# Finding the biaxial strain in the (001) plane at which Cd2Hg2Te2SeS (Pmm2) reaches a given strain normal to the plane

Consider Cd2Hg2Te2SeS (Pmm2). Calculations with LDA in VASP 6.6.1 are used to find the biaxial strain in the (001) plane at which its strain normal to the plane equals -1.50 %, to within 0.10 %. Only the settings -1, -0.5, +0.5 and +1 % are open to calculation, so the search proceeds over this list alone.

A first calculation at -1 % yields 1.46 %. At this stage the value is too high. It is known that a crystal that is stretched in a plane usually gets thinner across it, and so the setting -0.5 % should bring the value closer to the target. The run gives 0.73 %.

Drawing a straight line through the last two results, we expect the target near +1.03 %. We therefore run at +1 %, the closest setting available, and obtain -1.49 %. The result lies within the tolerance, and the search for -1.50 % is complete after three runs.